# Control of the Grüneisen parameter of InAs (zinc blende) by share of In replaced by Ga

We determine, with PBEsol in VASP 6.6.1, the share of In replaced by Ga at which InAs (zinc blende) attains a Grüneisen parameter of 0.60 to within 0.01. Calculations are available only at 0, 25, 50, 75 and 100 %.

A first calculation at 50 % yields 0.71.
The result lies above the target. To find the direction, we calculate at 75 % and obtain 0.73.
The step went the wrong way, so 25 %, on the other side, follows. It gives 0.67.
The step went the right way but not far enough, so 0 % follows. It gives 0.60.
This meets the target of 0.60 within tolerance, ending the search after four runs.